For Ti4CN3 (Pmmm), we look for the biaxial strain in the (010) plane that gives a mean nearest-neighbour distance of 2.084 Å within 0.003 Å. Each run is a calculation with PET-MAD-S 1.6 in UPET. Each run must use one of the following settings: -3, -2, -1 and 0 %.

The run at 0 % serves as a starting point and gives 2.119 Å. It is known that stretching a crystal usually moves its atoms apart. With the present value too high, the search therefore continues with -1 %, and the result is 2.105 Å. The value moved toward the target without reaching it. Continuing in the same direction, -2 % gives 2.085 Å. The result falls within the tolerance, and the search stops after three runs.